We search for the pressure that brings the lattice parameter c of Bi2SO2 (Pnnm) to 3.806 Å. The tolerance is 0.009 Å. All runs use AM05 in VASP 6.6.1. Runs are possible only at 0, 4, 8, 12 and 16 GPa.

The first run, at 0 GPa, gives 3.823 Å. So far the result is too high. Since pressure usually shortens the lattice parameters, the next run uses 8 GPa. The result is 3.742 Å. The target lies between the results at 0 GPa and 8 GPa. The next run is at 4 GPa, between the two. It gives 3.778 Å. Between 0 GPa and 4 GPa the result passes the target of 3.806 Å. Still, neither setting comes within the tolerance. We report 0 GPa, with 3.823 Å, as the closest. The target would be reached at about 1.5 GPa on a straight line between them.